Among 8 crystals that contain cadmium, I wanted to find one with a formation energy of -1.9925 eV/atom, allowing 0.0600 eV/atom. Rather than calculating all of them, I computed the formation energy with r2SCAN in VASP 6.6.1 for one candidate after another.

For each candidate I already have the mean nearest-neighbour distance from previous calculations, which the following table lists.

```
candidate         mean nearest-neighbour distance (Å)
BaCd2AsP (P4mm)                                  2.77
Cd3TeS2 (C2/m)                                   2.71
ZnCdSiGeO6 (R3)                                  1.87
Mg2CdBi2 (P-3m1)                                 2.98
Cd2NF (P-3m1)                                    2.39
MgZn2CdO4 (R3m)                                  1.99
Na6CdSn2 (C2/m)                                  3.04
MgZn2CdO4 (P3m1)                                 2.00
```

In earlier results for crystals that contain cadmium, the mean nearest-neighbour distance and the formation energy have mostly risen together, a larger mean nearest-neighbour distance going with a higher formation energy. I follow this trend in picking the next candidate.

1. The first candidate is BaCd2AsP, with a formation energy of -0.6427 eV/atom.
2. As the value is too high, I went on to MgZn2CdO4 (R3m), whose mean nearest-neighbour distance of 1.99 Å is smaller. The calculation gives -1.8085 eV/atom.
3. From the last two results, a linear estimate gives a mean nearest-neighbour distance of about 1.87 Å for the target. The candidate left with the closest mean nearest-neighbour distance is ZnCdSiGeO6 (1.87 Å), and it gives -2.0012 eV/atom.

I stop here, since this crystal meets the target of -1.9925 eV/atom.